## The band gap of AlGaInP3 (Imm2) as a function of biaxial strain in the (001) plane

To pin down the biaxial strain in the (001) plane at which AlGaInP3 (Imm2) had a band gap of 1.23 eV, within 0.01 eV, a series of PBE runs was made in CP2K. Only a fixed set of settings was available for the simulations: 0, +1, +2 and +3 %.

Starting at 0 %, the calculation returned 1.32 eV. An extreme setting opened the search and produced a value above the target. The next step therefore went the only way left, to +1 %, where the result was 1.27 eV.

A straight line through the last two runs reached the target at about +1.8 %. The nearest available setting was +2 %, which gave 1.22 eV. That settled it. The result lay within the tolerance, and three runs had been enough.